At which biaxial strain in the (001) plane does the volume per atom of TiO2 (rutile) come to 10.443 Å³, within 0.030 Å³? This is answered by r2SCAN calculations carried out in VASP. Runs are restricted to 0, +1.2, +2.4 and +3.6 %, and no other settings can be used.

A first run is made at +2.4 %, giving 10.798 Å³. It is known that stretching a crystal usually gives it more volume. With the current value too high, 0 % was therefore chosen next, and 10.441 Å³ was obtained.

The target of 10.443 Å³ is thus met within the tolerance, and the search is concluded after two runs. Interpolation between the runs places exactly 10.443 Å³ at about +0.01 %.